# Target band gap among crystals that contain fluorine

Goal: a band gap of 6.18 eV ± 0.09 eV among 9 crystals that contain fluorine. Candidates are calculated one by one (r2SCAN+D3(BJ), GPAW 26.7.0). All structures had been relaxed with PBEsol first. Each candidate's mean atomic mass is known beforehand and given below.

| candidate | structure | mean atomic mass (u) |
|---|---|---|
| RbF | rock salt | 52 |
| CaIF | P4/nmm | 62 |
| LiZnAlF6 | P312 | 24 |
| Rb4I3F | Pm-3m | 93 |
| CaClF | P4/nmm | 32 |
| CsF | rock salt | 76 |
| CaLiF3 | cubic perovskite | 21 |
| K2BrF | P4/mmm | 44 |
| KF | rock salt | 29 |

For crystals that contain fluorine, earlier results link a higher mean atomic mass mostly to a smaller band gap. The next candidate is picked accordingly.

Start with CaLiF3: 7.33 eV.

To come down, the search turns to a higher mean atomic mass: K2BrF (mean atomic mass 44 u) yields 5.36 eV.

A straight line through the last two results puts the target at a mean atomic mass of about 34 u. Nearest among those left is CaClF (32 u), which gives 6.26 eV.

This is the crystal sought. The search took three runs.